We searched for the strain along [001] under uniaxial stress that brought the density of Ge2Sn2Te3Se (Cm) to 5.929 g/cm³, within 0.006 g/cm³, using r2SCAN calculations in VASP 6.6.1. Only the settings -1.5, -0.75, 0, +0.75 and +1.5 % were accessible to the calculations.

The search began with a run at 0 % and a result of 5.956 g/cm³. The result was too high, and it is known that stretching a crystal usually lowers its density. The search therefore moved to +1.5 %, which gave 5.903 g/cm³. A linear estimate from the last two runs put the target at about +0.76 %, so we ran at +0.75 %, the closest setting available. It gave 5.930 g/cm³. This was close enough to the target, and we stopped the search at that point.